So for SiS2 (P2_1/c), we're looking for the biaxial strain in the (100) plane where the band gap comes out at 2.88 eV, within 0.01 eV. The runs are PBEsol+D3(BJ), done in GPAW. Structures first, then these numbers. The structures were relaxed with PBE+D3(BJ). Runs are possible at 0, +0.5, +1 and +1.5 %. That's the full list.

Start with 0 %. It comes out at 2.79 eV. The first run used the extreme setting. Its value came out too low. That leaves one direction. We try +1 % and get 2.85 eV. A linear estimate from the last two runs says about +1.50 %. Closest available is +1.5 %. It gives 2.88 eV. This one is within the tolerance. So we are finished. It took three runs.